# Search for a given band gap among crystals of space group Pm

Which of 10 crystals of space group Pm has a band gap of 0.67 eV, within a tolerance of 0.06 eV? To answer this, the band gap is computed for each candidate in turn with LDA in CP2K. The calculations rest on crystal structures obtained beforehand by relaxation with PBEsol.

The following table lists the candidates together with their mean atomic mass, which is already known.

| candidate | mean atomic mass (u) |
|---|---|
| Al3InAs4 | 61.93 |
| In8Sb3As2P3 | 95.41 |
| Al3InP4 | 39.96 |
| CoNi3SiPb3 | 110.59 |
| Al3InN4 | 31.47 |
| MgZn4Hg3S8 | 71.50 |
| Al6Sb5As | 70.47 |
| MgZn3O4 | 35.56 |
| Ni8Si5Ge3 | 51.74 |
| Zn3InAg3Sn | 94.16 |

Prior results for crystals of space group Pm suggest that the band gap is mostly smaller where the mean atomic mass is higher, and the search makes use of this relation.

1. For CoNi3SiPb3, the first candidate, the band gap is found to be 0.00 eV.
2. Because this value is below the target, the next calculation concerns Zn3InAg3Sn, whose mean atomic mass is lower, at 94.16 u. It returns 0.00 eV.
3. The value lies below the target. The next candidate is therefore Al6Sb5As, with a lower mean atomic mass of 70.47 u, and its calculation yields 0.71 eV.

With this value the search is complete, as this crystal meets the requirement.